This search looked for the biaxial strain in the (11-20) plane at which ZnS (wurtzite) had a band gap of 2.19 eV, within 0.01 eV. All runs used PBE in VASP. The available settings were -3.6, -2.4, -1.2 and 0 %, and no runs were made at other values.

The first run, at 0 %, gave 2.08 eV.

The opening run sat at one end of the range of settings, and its result was too low. That left settings on one side only, and the run at -2.4 % that followed gave 2.16 eV.

A straight line through the last two runs reached the target at about -3.3 %. The nearest available setting was -3.6 %, which gave 2.19 eV.

With this result inside the tolerance, the search was complete after three runs.

For reference, the runs described above are given below in the order in which they were performed.

| strain (%) | band gap (eV) |
|---|---|
| 0 | 2.08 |
| -2.4 | 2.16 |
| -3.6 | 2.19 |